Our goal is a volume per atom of 13.463 Å³ for HfNi2Si2 (I4/mmm), within 0.020 Å³, and the setting we can change is the biaxial strain in the (001) plane. We find it by running r2SCAN calculations in the unnamed plane-wave code. The settings available to us are limited to -1, 0, +1 and +2 %, so the search has to stay within these values.

To start, we run the calculation at 0 %. It gives 13.343 Å³. The value so far is too low. We know that stretching a crystal usually gives it more volume, so the next setting should lie on the side this points to. We try +2 %, which gives 13.595 Å³. The last two runs define a straight line, and that line reaches the target near +1.0 %. The closest setting on offer is +1 %. It gives 13.467 Å³. That result lies within the tolerance, and we can stop here. The search took three runs.